Target: a substitution energy of 10.1 eV, within 0.1 eV, among 12 silicon-doped crystals. Candidates are computed in turn with r2SCAN in the unnamed code.

Earlier calculations give the change in volume per atom of each candidate:

| candidate | crystal structure | defect | change in volume (%) |
|---|---|---|---|
| AlInB2P4 | Amm2 | Si-doped, cell of 32 atoms | -0.79 |
| AlCuPt2 | P4/mmm | Si-doped, cell of 32 atoms | -0.21 |
| Ga5Pd | I4/mcm | Si-doped, cell of 24 atoms | -0.44 |
| ZnGeAs2 | I-42d | Si-doped, cell of 40 atoms | -0.48 |
| Mg2TiGeO6 | R3 | Si-doped, cell of 40 atoms | -1.23 |
| YC2 | I4/mmm | Si-doped, cell of 24 atoms | 2.54 |
| CdS | zinc blende | Si-doped, cell of 32 atoms | 0.25 |
| CuGe2As3 | Cc | Si-doped, cell of 36 atoms | -0.52 |
| Al2GaInN4 | Cm | Si-doped, cell of 32 atoms | 0.26 |
| CsPH2O4 | P2_1/m | Si-doped, cell of 32 atoms | 4.67 |
| BaTiO3 | R3m | Si-doped, cell of 35 atoms | 6.13 |
| TaGe2 | P6_222 | Si-doped, cell of 27 atoms | -0.57 |

Earlier results for silicon-doped crystals show that a larger change in volume per atom mostly goes with a higher substitution energy, which guides the choice.

First candidate: Si-doped YC2, with a substitution energy of 2.0 eV. Since the result falls short of the target, the next candidate is chosen with a larger change in volume per atom. This is Si-doped BaTiO3, with a change in volume per atom of 6.13 %, and its calculation yields 10.1 eV. With this result the search has found its crystal, after two runs.